Using SIESTA 5.4.2 with revPBE, the workflow calculates the band gap of 10 crystals that contain silicon one by one until it finds a value of 3.89 eV, within 0.20 eV. The mean atomic mass of every candidate is already known and is listed in the table below.

```
candidate	mean atomic mass (u)
Si3N4 (I-43d)	20.0
PtSi (Pnma)	111.6
SiGe2Sn (P-4m2)	73.0
Ni3Pd2RuSi3 (Amm2)	63.8
SiGe (Imm2)	50.4
Si3GeO8 (R3m)	23.7
SnSiO4 (F-43m)	35.1
TaWSiN (Pmm2)	101.7
CoNiSiGe (P2_1/m)	54.6
SiPbO3 (cubic perovskite)	56.7
```

Among crystals that contain silicon, earlier results show that those with a higher mean atomic mass mostly have a smaller band gap. This guides the choice of the next candidate.

Starting the search, SnSiO4 is calculated first and gives 2.25 eV.

Since the result lies below the target, a crystal with a lower mean atomic mass is taken next: Si3N4, at 20.0 u, which gives 3.94 eV.

This crystal is therefore the one the search was looking for, and the search ends after two runs.